The volume per atom of AlInP2 (P-4m2) is to be brought to 23.180 Å³, within 0.030 Å³, by a suitable choice of biaxial strain in the (001) plane. The calculations use PBEsol in VASP 6.6.1. For this question the available settings are -1, 0, +1 and +2 %. No other values can be computed.

The search starts at 0 %, with a result of 22.789 Å³.
Here the value is too low, and stretching a crystal usually gives it more volume. This points to +1 % as the next setting, which yields 22.986 Å³.
Drawing a straight line through the two latest points puts the target at roughly +2.0 %. At +2 %, the nearest available setting, the result is 23.171 Å³.
This is close enough to the target to fall within the tolerance, and the search finishes with three runs.